Which of the films that contain tin has the surface energy we are after?

Among 8 films that contain tin, we calculate the surface energy of one candidate at a time with PBEsol in VASP, looking for one within 0.04 J/m² of 1.25 J/m². The table below collects the mean nearest-neighbour distance of each candidate, taken from earlier calculations.

| candidate | crystal structure | film | mean nearest-neighbour distance (Å) |
|---|---|---|---|
| Ti2HgSn(110) | Pmmm | 4.8 Å | 2.697 |
| ZnNiSn2(10-10) | P-3m1 | 10.8 Å | 2.526 |
| SnPbTeSe(11-20) | R3m | 6.6 Å | 2.797 |
| SnSe(110) | rock salt | 14.9 Å | 2.865 |
| ScAuSn(110) | half-Heusler | 11.3 Å | 2.740 |
| PbSnS2(110) | P4/mmm | 14.6 Å | 2.758 |
| SnPb4Se5(100) | I4/mmm | 4.3 Å | 2.803 |
| LaSn2(100) | Cmmm | 9.1 Å | 3.082 |

The choice is guided by a pattern seen earlier in films that contain tin. Those whose mean nearest-neighbour distance is larger mostly have a lower surface energy.

The first candidate is LaSn2(100), with a surface energy of 0.86 J/m².

The result is below the target, so we turn to a crystal with a smaller mean nearest-neighbour distance, namely SnSe(110) (2.865 Å), which gives 0.44 J/m².

SnSe(110) breaks the rule of thumb. Its result lies further from the target, which shows that the mean nearest-neighbour distance alone does not decide the outcome. Since the value falls short, we look for a smaller mean nearest-neighbour distance and choose Ti2HgSn(110), with 2.697 Å. Its result is 1.24 J/m².

So this is the crystal we set out to find, and it took three runs to get there.